**Finding the share of Al replaced by Ga at which Al5InAs5P (Cm) has a given volume per atom**

We want the volume per atom of Al5InAs5P (Cm) to be 23.222 Å³, within 0.009 Å³. The question is which share of Al replaced by Ga gives this. Calculations with PBEsol in VASP 6.6.1 answer it. A calculation is possible at 0, 40, 60, 80 and 100 %, but at no other setting.

Start with 80 %. The calculation returns 23.150 Å³. Too low. With one point we cannot tell which way to move. So we try 100 %. The result is 23.107 Å³. By a linear estimate, the target is reached at about 47 %. We take 40 %, the nearest setting. The run gives 23.224 Å³. This meets the target of 23.222 Å³ within the tolerance. The search took three runs.